Which of 12 crystals of space group P6_3/mmc that contain fluorine reaches a lattice parameter a of 6.129 Å within 0.010 Å? We answer this by calculating each candidate in turn with PBE+U in VASP.

For every candidate, we know the mean atomic mass in advance, as the table shows.

```
candidate   mean atomic mass (u)
Rb3Mg2NiF9                 35.65
Cs3Zn2CoF9                 50.63
Rb3Mn2F9                   38.38
Cs3MnZn2F9                 50.36
Cs2KMn2F9                  41.84
Cs2RbV2F9                  44.58
Rb3MnNi2F9                 39.98
Cs3Mg2MnF9                 44.88
RbK2Mn3F9                  33.30
Cs2RbNi2F9                 45.69
Rb3CoNi2F9                 40.25
CsRb2Fe2F9                 41.89
```

Earlier results for crystals of space group P6_3/mmc that contain fluorine show that those with a higher mean atomic mass mostly have a larger lattice parameter a. This guides the choice of candidates. We begin with CsRb2Fe2F9, which gives 6.297 Å. The result exceeds the target. We therefore pick Rb3Mg2NiF9, whose mean atomic mass is lower at 35.65 u, and obtain 5.934 Å. From a linear estimate, the target lies at a mean atomic mass of about 39.00 u. Among the candidates left, Rb3Mn2F9 is closest with 38.38 u, giving 6.136 Å. With this result the search finds its crystal and stops after three runs.